Target: density of 7.4 g/cm³ ± 0.2 g/cm³ among 12 crystals of two elements. Candidates are calculated one by one with LDA in GPAW. Each candidate's mean atomic mass is known in advance, as follows:

<table>
<tr><th>candidate</th><th>structure</th><th>mean atomic mass (u)</th></tr>
<tr><td>NaAg2</td><td>cubic Laves</td><td>80</td></tr>
<tr><td>In3Sb</td><td>Cu3Au type</td><td>117</td></tr>
<tr><td>VN</td><td>zinc blende</td><td>32</td></tr>
<tr><td>AgI</td><td>rock salt</td><td>117</td></tr>
<tr><td>WO3</td><td>ReO3 type</td><td>58</td></tr>
<tr><td>Si5Ge3</td><td>P-4m2</td><td>45</td></tr>
<tr><td>SrB6</td><td>Pm-3m</td><td>22</td></tr>
<tr><td>Na2Se</td><td>antifluorite</td><td>42</td></tr>
<tr><td>TiN</td><td>NiAs type</td><td>31</td></tr>
<tr><td>Mg3Bi2</td><td>C2/m</td><td>98</td></tr>
<tr><td>GeSn</td><td>rock salt</td><td>96</td></tr>
<tr><td>Hf2Si</td><td>R-3m</td><td>128</td></tr>
</table>

In earlier results for crystals of two elements, mean atomic mass and density mostly rise together: a higher mean atomic mass goes with a higher density. The next candidate is chosen on that basis.

1. The first candidate is TiN. Its density comes out as 5.6 g/cm³.
2. To bring the value up, WO3 is chosen for its higher mean atomic mass (58 u). Result: 7.2 g/cm³.

This crystal is the one that was looked for, and the search ends.